The question is which of 12 crystals of three elements has a band gap of 1.00 eV within 0.10 eV. To answer it, we calculate the band gap with GLLB-SC in GPAW 26.7.0, taking the candidates one by one. The crystal structures used here had been relaxed beforehand with PBE.

As a guide, the following table gives the known mean atomic mass of each candidate.

| candidate | structure | mean atomic mass (u) |
|---|---|---|
| CsAu3O2 | P-3m1 | 125.97 |
| Cs2PbCl6 | Fm-3m | 76.19 |
| SnSiO4 | R-3m | 35.13 |
| MgZn2O3 | Cm | 33.84 |
| AlGa2As3 | I-4m2 | 65.20 |
| ZnCd5Se6 | R3 | 91.77 |
| Cs2SnI6 | Fm-3m | 127.33 |
| In2CdSe4 | I-4 | 93.99 |
| GeSn3O8 | C2/m | 46.40 |
| AlBiO3 | R3m | 56.79 |
| MgZnO2 | P-4m2 | 30.42 |
| NaTaO3 | Cmcm | 50.39 |

Our choice is guided by earlier results for crystals of three elements, in which a higher mean atomic mass mostly went along with a smaller band gap.

1. Our first choice is MgZn2O3, for which we obtain 3.54 eV.
2. As the last result is too high, we pick ZnCd5Se6, whose mean atomic mass of 91.77 u is higher, and find 1.43 eV.
3. If we draw a straight line through the last two results, the target falls at a mean atomic mass of roughly 103.58 u. The closest remaining candidate is In2CdSe4, at 93.99 u, which yields 1.90 eV.
4. The result for In2CdSe4 moved away from the target, against the rule of thumb, so the mean atomic mass is evidently not all that counts. We nevertheless continue the search. Since the result is too high, CsAu3O2 comes next. Its mean atomic mass of 125.97 u is higher. The calculation gives 3.33 eV.
5. Against the rule of thumb, the result for CsAu3O2 moved away from the target, so the mean atomic mass alone does not settle the matter. We proceed with the next step. As the last result is too high, we pick Cs2SnI6, whose mean atomic mass of 127.33 u is higher, and find 1.00 eV.

This crystal thus meets the target of 1.00 eV within the tolerance, and the search is complete after five runs.